**Matching a required elastic constant C12 within a set of crystals that contain bromine**

Using PET-OMAD-S+D3(BJ) in UPET, the elastic constant C12 is calculated for one candidate after another, in order to find which of 10 crystals that contain bromine reaches 40.9 GPa within 2.0 GPa.

The table below lists the volume per atom of each candidate, as obtained in earlier calculations.

```
candidate            volume per atom (Å³)
Rb2GeSnBr6 (P4/mmm)                 33.59
WPBr (R3m)                          18.06
Zn2PBr (R3m)                        21.96
Cs2Sn2Br3Cl3 (P4mm)                 34.42
SrCaAsBr (P4/mmm)                   27.04
Mg4AsBr5 (P-62m)                    27.43
LiBr (rock salt)                    18.68
Mg4AsBr3Cl2 (P-62m)                 25.21
SrCaPBr (P4/mmm)                    26.03
Zn2BrN (P3m1)                       16.78
```

The choice is guided by earlier results for crystals that contain bromine: where the volume per atom is larger, the elastic constant C12 mostly takes a smaller value.

The first candidate is WPBr, whose elastic constant C12 comes out as 51.2 GPa.

Since the value is too high, a candidate with a larger volume per atom is chosen, namely Zn2PBr (21.96 Å³). The calculation gives 52.5 GPa.

The result for Zn2PBr moved away from the target, contrary to the rule of thumb. The volume per atom is therefore not all that determines the result. The search continues. As the value exceeds the target, the next candidate should have a larger volume per atom. This is Mg4AsBr3Cl2, at 25.21 Å³, which gives 43.1 GPa.

A straight line through the last two results puts the target at a volume per atom of about 25.97 Å³. Of the crystals left, SrCaPBr comes nearest, with 26.03 Å³. It gives 50.5 GPa.

For SrCaPBr, the result moved in the wrong direction, which shows that the volume per atom is not the sole guide. The search is continued. As the value exceeds the target, the next candidate should have a larger volume per atom. This is SrCaAsBr, at 27.04 Å³, which gives 40.8 GPa.

SrCaAsBr meets the target with 40.8 GPa, after five runs in total.